**Search among films with (110) faces for a target ionisation energy**

The question was which of 12 films with (110) faces had an ionisation energy of 8.4 eV, within 0.1 eV. It was answered by LDA calculations in Quantum ESPRESSO, one candidate after another. All crystal structures came from an earlier relaxation with PBE.

For each candidate, the band gap from earlier calculations is given here.

| candidate | crystal structure | film | band gap (eV) |
|---|---|---|---|
| AlB2P3(110) | Cmc2_1 | 15.5 Å | 0.87 |
| SiC(110) | zinc blende | 15.5 Å, H-capped | 1.64 |
| SiO2(110) | I-4 | 6.3 Å | 3.33 |
| Al3PN2(110) | Cmc2_1 | 5.0 Å | 1.85 |
| AgGaS2(110) | I-42d | 8.2 Å | 1.46 |
| Cd2TeSe(110) | – | 9 Å, Te at the surface | 1.04 |
| InAs(110) | – | 9 Å, As at the surface | 0.66 |
| ZnTe(110) | zinc blende | 13.1 Å | 1.38 |
| HfC(110) | zinc blende | 3.6 Å | 0.58 |
| CsRbI2(110) | – | 11 Å, Rb at the surface | 3.13 |
| PbSe(110) | rock salt | 4.4 Å | 1.46 |
| In2SbAs(110) | – | 9 Å, Sb at the surface | 0.44 |

Earlier results for films with (110) faces showed that those with a larger band gap mostly had a higher ionisation energy. This guided the choice of candidates. The search started from InAs(110), which gave 5.1 eV. This was too low, so a crystal with a larger band gap came next: SiO2(110), with a band gap of 3.33 eV. It gave 8.4 eV. With this, the crystal matching 8.4 eV had been found, after two runs.